Dependence of the mean nearest-neighbour distance of Pb3O4 (Pbam) on biaxial strain in the (100) plane

The aim was to find the biaxial strain in the (100) plane at which the mean nearest-neighbour distance of Pb3O4 (Pbam) reached 2.2282 Å, within 0.0010 Å. This was determined by calculations with PBEsol in the unnamed code. No settings other than -1.5, -0.75, 0, +0.75 and +1.5 % could be used for the runs.

The search began at −0.75 %, where the result was 2.2332 Å.

The current value was too high, and because stretching a crystal usually moves its atoms apart, the search turned to the side this implied. At −1.5 % the result was 2.2281 Å.

As this was within the tolerance, the search stopped at that point.

From interpolation between the results, the value of 2.2282 Å itself would be obtained at roughly −1.485 %.